To identify a crystal with a band gap of 0.68 eV (tolerance 0.06 eV) among 14 crystals that contain selenium, mBJ calculations were run in VASP 6.6.1 for one candidate at a time. Before the properties were calculated, each structure had been relaxed at the PBE level. The search was guided by the known mean atomic mass of each candidate, given in the table below.

```
candidate     structure  mean atomic mass (u)
Pb2SeS             R-3m                 131.4
Pb4SeS3            P2/c                 125.5
HgCdSe2            P3m1                 117.7
Cd3HgTe2Se2        P3m1                 118.9
Ge6Te3Se2S         C2/m                  84.0
Sn2SeS3            R-3m                  68.8
LiCrSeS             R3m                  42.5
CdHgSeS            P3m1                 106.0
Al2Au2TeSe3          C2                 101.6
ZnHgTeSe           P3m1                 118.1
Cd3SeS2            P3m1                  80.1
ZnCd2SeS2          P3m1                  72.2
Cd5HgTeSe2S3         Pm                  95.4
ZnIn2Se4            I-4                  87.3
```

Earlier results for crystals that contain selenium had shown a tendency for those with a higher mean atomic mass to have a smaller band gap, and the search made use of this.

1. Starting with CdHgSeS, we obtained 0.79 eV.
2. The value was above the target. A crystal with a higher mean atomic mass, ZnHgTeSe at 118.1 u, was calculated next and yielded 0.66 eV.

This matched the target of 0.68 eV within the tolerance, so this crystal was the one being looked for.